Worked example: choosing among crystals that contain lead by Young's modulus

In this exercise we search among 13 crystals that contain lead for one whose Young's modulus is 111.6 GPa within 6.0 GPa. Each candidate is calculated in turn with PBE+D3(BJ) in the unnamed code. The table below lists, for each candidate, the formation energy obtained in earlier calculations.

| candidate | structure | formation energy (eV/atom) |
|---|---|---|
| PbO | P4/nmm | -1.12 |
| PtPbS4 | P-3m1 | -0.26 |
| Na2SiPbO4 | Pmmm | -1.53 |
| CaPb3I8 | P-3m1 | -1.19 |
| SnPbO3 | Cmcm | -1.47 |
| SiPbO3 | Cmcm | -1.86 |
| MnPbI4 | R-3m | -0.83 |
| PbGeO3 | Cmcm | -1.38 |
| ZnPbI4 | R-3m | -0.82 |
| SiPbS4 | P-4m2 | -0.27 |
| CdPbI4 | P3m1 | -0.89 |
| GePbF8 | C2/m | -2.04 |
| CdPbI4 | R-3m | -0.89 |

Earlier results for crystals that contain lead show that formation energy and Young's modulus mostly move in opposite directions, so that a higher formation energy tends to go with a smaller value of Young's modulus. We use this to guide the choice among the candidates.

Beginning with MnPbI4, we find 21.4 GPa.

We are below the target and therefore move to a lower formation energy. For Na2SiPbO4, at -1.53 eV/atom, we find 109.5 GPa.

The result meets the condition, so this is the crystal sought, found after two runs.